This search looked for a crystal among 11 crystals of the Cu3Au type whose product of resistivity and mean free path came to 8.81 ×10⁻¹⁶ Ω m² within 0.20 ×10⁻¹⁶ Ω m², calculating each candidate in turn with PBEsol in VASP. The following table gives the volume per atom of the candidates, as found in earlier calculations.

```
candidate  volume per atom (Å³)
Nb3Ag                      17.2
AuPt3                      15.5
InAg3                      17.7
NiPd3                      13.6
InPt3                      15.9
Ag3Pt                      16.1
AlAg3                      16.2
AlCo3                      11.0
HfRh3                      14.7
RhIr3                      13.9
Ag3Rh                      15.8
```

Earlier results for crystals of the Cu3Au type had shown that those with a larger volume per atom mostly had a larger product of resistivity and mean free path. This guided the choice of candidates.

Ag3Pt was calculated first and gave 9.45 ×10⁻¹⁶ Ω m². The result exceeded the target, and AuPt3, whose volume per atom was 15.5 Å³, was chosen for its smaller volume per atom. It gave 6.17 ×10⁻¹⁶ Ω m². From the last two results, a straight line gave a volume per atom of roughly 16.0 Å³ for the target. InPt3, with 15.9 Å³, was nearest among those left and gave 9.37 ×10⁻¹⁶ Ω m². The value lay above the target. Ag3Rh, with a smaller volume per atom of 15.8 Å³, was calculated next and gave 8.95 ×10⁻¹⁶ Ω m². The result matched the target of 8.81 ×10⁻¹⁶ Ω m² within the tolerance, so this crystal was the one sought.